## Searching platinum-doped crystals that contain cobalt for a target change in volume per atom

This search looks for a change in volume per atom of 1.53 %, within 0.08 %, among 10 platinum-doped crystals that contain cobalt, calculating one candidate at a time with MACE-MPA-0 in MACE.

The distance to the site's neighbours of every candidate is known from earlier calculations:

| candidate | crystal structure | defect | mean distance to neighbours (Å) |
|---|---|---|---|
| HfCo2 | cubic Laves | Pt-doped, cell of 24 atoms | 2.547 |
| Co3IrSi4 | R3 | Pt-doped, cell of 32 atoms | 2.627 |
| Co | hcp | Pt-doped, cell of 36 atoms | 2.551 |
| InFeCo2 | Heusler | Pt-doped, cell of 32 atoms | 2.676 |
| Co3NiSi8 | Pmmm | Pt-doped, cell of 24 atoms | 2.488 |
| CoSi | P2_13 | Pt-doped, cell of 32 atoms | 2.609 |
| CoSi2 | fluorite | Pt-doped, cell of 24 atoms | 2.480 |
| Al6CoCu2Ag | P3m1 | Pt-doped, cell of 30 atoms | 2.692 |
| Al6CoRh2Ru3 | Cmmm | Pt-doped, cell of 48 atoms | 2.659 |
| CoMoSi | half-Heusler | Pt-doped, cell of 24 atoms | 2.548 |

For platinum-doped crystals that contain cobalt, earlier results show distance to the site's neighbours and change in volume per atom mostly moving in opposite directions. A larger distance to the site's neighbours therefore points to a smaller change in volume per atom. The first run, on Pt-doped CoMoSi, yields 1.91 %. Too high, so the search moves to a larger distance to the site's neighbours and takes Pt-doped CoSi (2.609 Å), which yields 2.18 %. Contrary to the rule, the result for Pt-doped CoSi is further from the target. Other factors besides the distance to the site's neighbours play a part, and the search proceeds. Since the result lies above the target, Pt-doped InFeCo2 comes next, with a larger distance to the site's neighbours of 2.676 Å. Its value is 1.49 %. After three runs, Pt-doped InFeCo2 gives 1.49 %, meeting the target.